My goal was to find, among 13 crystals of four elements, one whose maximum zone-centre phonon frequency without LO shift comes to 781.37 cm⁻¹ within 20.00 cm⁻¹. I ran PBEsol calculations in VASP 6.6.1 for one candidate at a time.

From earlier calculations, the mean nearest-neighbour distance of each candidate is already known:

| candidate | structure | mean nearest-neighbour distance (Å) |
|---|---|---|
| La2YAlO6 | P3m1 | 2.2112 |
| AlBBiAs | R3m | 2.2494 |
| AlSbAsP | Pmm2 | 2.5203 |
| ScAlInN3 | P2_1 | 1.9706 |
| Ba2CuIO2 | R-3m | 2.3482 |
| TiSiPb2O6 | Fm-3m | 2.0142 |
| GaInBiP | Pmm2 | 2.5468 |
| SrCaPCl | P4/mmm | 2.8508 |
| LaYAl2O6 | P-3m1 | 1.9443 |
| Ba2ScNbO6 | Amm2 | 2.1360 |
| Ga2In3As3P2 | R3m | 2.4788 |
| Na2CdSnTe4 | I-42m | 2.9582 |
| Ta2WMoN4 | Pmm2 | 2.1899 |

The choice was guided by earlier results on crystals of four elements: those with a larger mean nearest-neighbour distance mostly have a lower maximum zone-centre phonon frequency without LO shift.

The first crystal I calculated was Ba2CuIO2, which gave 643.04 cm⁻¹.

Too low. Next I took Ta2WMoN4, whose mean nearest-neighbour distance is smaller (2.1899 Å), and got 604.43 cm⁻¹.

With Ta2WMoN4 I ended up further from the target, which the rule of thumb didn't predict. Other factors besides mean nearest-neighbour distance must matter. I kept going. As the last result was too low, the search moved to a smaller mean nearest-neighbour distance and took LaYAl2O6 (1.9443 Å), giving 874.32 cm⁻¹.

From a linear estimate based on the last two results, the target should be near a mean nearest-neighbour distance of 2.0289 Å. The closest remaining candidate is TiSiPb2O6, at 2.0142 Å, which gave 772.88 cm⁻¹.

That makes this the crystal I was after, matching 781.37 cm⁻¹ closely enough.